## Share of Ni replaced by Pd needed for a chosen lattice parameter a in NiSi2 (fluorite)

The aim here is to find the share of Ni replaced by Pd at which NiSi2 (fluorite) has a lattice parameter a of 5.50 Å, to within 0.02 Å. The runs were done with MS0 in VASP. Calculations are available only at the following settings: 0, 25, 75 and 100 %.

The search begins at 100 %, which gives 5.76 Å.

The first run sat at one end of the available settings and its value came out too high. That leaves only the settings on one side, so the next run uses 75 %, which gives 5.67 Å.

A straight-line estimate through the last two runs lands at about 28 %. Since 25 % is the nearest available setting, that was run next, giving 5.49 Å.

The search is finished: the result lies within the tolerance, reached in three runs.